# Searching crystals of space group I-42m for a given band gap

The question is which of 14 crystals of space group I-42m has a band gap of 4.011 eV, within 0.200 eV. The band gap is calculated for one candidate at a time with r2SCAN in the unnamed plane-wave code.

Earlier calculations give the volume per atom for every candidate, listed below.

```
candidate   volume per atom (Å³)
GaCd2CuS4                   21.8
MgAg2SnTe4                  33.7
In2HgTe4                    36.0
Mg2GaAgS4                   22.1
Cu3SbTe4                    27.9
Mg2InAgS4                   23.6
ZrHf3O8                     11.1
Cu2HgSiS4                   19.2
ZnAu2SiS4                   20.4
BaCaTi2O6                   12.0
Zn2AlAgSe4                  23.7
TiCu2HgTe4                  28.9
ZnAu2SnSe4                  26.0
In4GeSb2S                   31.5
```

Earlier results for crystals of space group I-42m suggest that a larger volume per atom usually goes with a smaller band gap, and we use that to guide the choice.

I started with Zn2AlAgSe4, whose band gap comes out as 1.661 eV. Too low, so the next choice is BaCaTi2O6, whose volume per atom is smaller at 12.0 Å³. The result is 2.381 eV. Since the result is too low, I moved to a crystal with a smaller volume per atom, namely ZrHf3O8 (11.1 Å³), which gives 5.036 eV. After three runs, the search ends without a match. Going by the results so far and the rule that guided the search, the crystal we want should have a volume per atom between 11.1 Å³ and 12.0 Å³, but none of the candidates left untried falls in that range. The closest result was that of ZrHf3O8, at 5.036 eV.